### Sc2GeTe2Se2 (Imm2): finding the strain along [001] under uniaxial stress that gives the wanted density

Goal for Sc2GeTe2Se2 (Imm2): find the strain along [001] under uniaxial stress that gives a density of 5.530 g/cm³, to within 0.008 g/cm³. Runs are done in UPET at the PET-OMAD-S level. We can set up runs at -3.6, -2.4, -1.2 and 0 % and at no other setting.

Starting at 0 %, the calculation gives 5.370 g/cm³. So far the value is too low. Known from physics: stretching a crystal usually lowers its density. Next run uses −2.4 % and gives 5.480 g/cm³. Straight-line estimate: −3.5 %. The run at −3.6 %, nearest to it, yields 5.535 g/cm³. Target reached, and the search ends after three runs.